We seek, among 8 crystals that contain germanium, a crystal whose elastic constant C11 equals 357.12 GPa to within 4.00 GPa. Each candidate is computed in turn with HSE06 in VASP. The table below lists the formation energy of each candidate, known from earlier calculations.

| candidate | formation energy (eV/atom) |
|---|---|
| CaGeO3 (cubic perovskite) | -2.305 |
| TaIrGe (half-Heusler) | -0.814 |
| ZrHfSiGeO8 (I-4m2) | -3.046 |
| ZrSiGeSnO8 (I-4m2) | -2.453 |
| CdGeP2 (I-42d) | -0.154 |
| Zr2SiGeO8 (I-4m2) | -3.024 |
| SiGeSn2O8 (I-4m2) | -1.881 |
| Hf2SiGeO8 (I-4m2) | -3.066 |

Earlier results for crystals that contain germanium indicate that those with a higher formation energy mostly have a lower elastic constant C11, which is used to guide the search.

1. We begin with Hf2SiGeO8, obtaining 424.78 GPa.
2. Next is CaGeO3, whose formation energy of -2.305 eV/atom is higher. Its result is 356.85 GPa.

Matching the target of 357.12 GPa, this crystal is the one sought, found after two runs.